**Selecting from crystals that contain lanthanum by formation energy**

To find a formation energy of -1.750 eV/atom within 0.100 eV/atom among 10 crystals that contain lanthanum, candidates are calculated one at a time with PBEsol in VASP.

Earlier calculations give the following values of mean nearest-neighbour distance for the candidates.

```
candidate           mean nearest-neighbour distance (Å)
NaLaRu2O6 (P4/mmm)                                 2.08
La2AgSi3Ge3 (Amm2)                                 2.58
LaPd2Sb2 (P4/nmm)                                  2.78
LaOs4P12 (Im-3)                                    2.36
NaLaTi2O6 (I-42m)                                  2.05
LaSc2S4Br (P4/mmm)                                 2.56
LaMn2Ag3 (P6/mmm)                                  2.79
LaCrO3 (R-3c)                                      2.04
La3YTe4O4 (C2)                                     2.51
LaHfN2 (P4/mmm)                                    2.44
```

The choice uses the trend found earlier for crystals that contain lanthanum: a larger mean nearest-neighbour distance mostly comes with a higher formation energy.

1. We start with LaHfN2, whose formation energy comes out as -1.365 eV/atom.
2. This is too high, so a crystal with a smaller mean nearest-neighbour distance follows: LaOs4P12 (2.36 Å), which gives -0.702 eV/atom.
3. The result for LaOs4P12 runs against the rule of thumb and lies further from the target, so more than the mean nearest-neighbour distance matters. We continue. Since the result is too high, we turn to a smaller mean nearest-neighbour distance and take NaLaRu2O6 (2.08 Å). It gives -1.788 eV/atom.

It is thus the crystal sought, identified after three runs.